The goal is a crystal with a band gap of 4.775 eV, within 0.100 eV, from a pool of 11 crystals of 5 elements. Calculations with PBE0, run in VASP, check the candidates one by one. All geometries had first been relaxed with PBEsol, a different method from the one used here.

The mean atomic masses of all candidates are known from the start:

```
candidate	mean atomic mass (u)
CrH12IN4Cl2 (C2/m)	15.9
ZnHgSiSe2S2 (P-4)	73.7
Na3MnPCO7 (P2_1/m)	21.5
Zn3HgTe2SeS (P3m1)	95.4
Cs4NaLiCo2F12 (R3m)	45.4
Zn2Cd2Hg2Se3S3 (Pm)	90.8
SrCa3Hf2Sn2O12 (P-4)	49.7
Al4GaIn5As6P4 (Pm)	66.3
BaMgZrHfO6 (Pmmm)	52.7
AlGaIn2As2P2 (Cm)	67.3
BaSrHfTiO6 (I-4)	54.7
```

The search is guided by earlier results for crystals of 5 elements, in which a higher mean atomic mass usually came with a smaller band gap.

1. The first candidate is AlGaIn2As2P2, with a band gap of 2.170 eV.
2. The result lies below the target. We move to a crystal with a lower mean atomic mass, Na3MnPCO7 (21.5 u), and get 5.188 eV.
3. Since the result is too high, the search turns to SrCa3Hf2Sn2O12, whose mean atomic mass is higher at 49.7 u. Its result is 6.648 eV.
4. Against the rule of thumb, SrCa3Hf2Sn2O12 takes us further from the target. The mean atomic mass is evidently not the only thing that counts, and the search continues. Since the result is too high, the search turns to Al4GaIn5As6P4, whose mean atomic mass is higher at 66.3 u. Its result is 2.137 eV.
5. A linear estimate from the last two results points to a mean atomic mass near 56.6 u. The closest remaining candidate is BaSrHfTiO6, with 54.7 u, and its result is 4.833 eV.

This is the crystal the search was looking for, found after five runs.